Strain along [100] under uniaxial stress as a control on the volume per atom of RbScCuN2 (P-4m2)

The aim here is to find the strain along [100] under uniaxial stress at which RbScCuN2 (P-4m2) attains a volume per atom of 19.274 Å³, to within 0.008 Å³. The volume per atom is computed with PBE in VASP 6.6.1. No settings other than 0, +1, +2 and +3 % were considered in the runs.

Starting at 0 %, the result is 19.184 Å³. The current value is too low, and the physics offers a clear guide here: stretching a crystal usually gives it more volume. Following this, the search turns to +1 %, where the value is 19.217 Å³. A straight line through the last two runs reaches the target at about +2.7 %. The nearest available setting is +3 %, which gives 19.344 Å³. The last two runs, joined by a straight line, point to roughly +1.9 %. At +2 %, the closest setting available, the value is 19.274 Å³. With the result now inside the tolerance, the search ends. It required four runs in all.